Sought is a crystal among 8 crystals that contain antimony whose band gap is 1.30 eV (within 0.06 eV). Candidates are calculated one after the other with r2SCAN, using VASP. The calculations were done on structures that had previously been relaxed with PBE. The mean atomic mass is already known for each candidate and is listed below.

\begin{tabular}{lr}
\hline
candidate & mean atomic mass (u) \\
\hline
KNa2SbI6 (P4/m) & 96.8 \\
AuSbS2 (C2/c) & 95.7 \\
Al6GaSb7 (R3m) & 77.4 \\
AlSb (zinc blende) & 74.4 \\
GeSb (NiAs type) & 97.2 \\
RbBa4Sb3O (I4/mcm) & 112.9 \\
Cu6SnSb (Pmm2) & 77.7 \\
TaNbSb2 (C2) & 129.3 \\
\hline
\end{tabular}

For crystals that contain antimony, earlier results indicate that the band gap is mostly smaller when the mean atomic mass is higher. This trend was applied when selecting candidates.

First, Cu6SnSb is tried, giving 0.00 eV. The value lies below the target, and a candidate with a lower mean atomic mass is taken: AlSb (74.4 u), which gives 1.52 eV. The linear estimate from the last two results is a mean atomic mass of about 74.9 u. The remaining candidate nearest to that is Al6GaSb7, at 77.4 u, and it gave 0.93 eV. Search outcome: no match. According to the guiding rule and the values computed so far, the wanted crystal should have a mean atomic mass in the range 74.4 u to 77.4 u. No candidate left untested falls within this range. The closest value, 1.52 eV, was given by AlSb.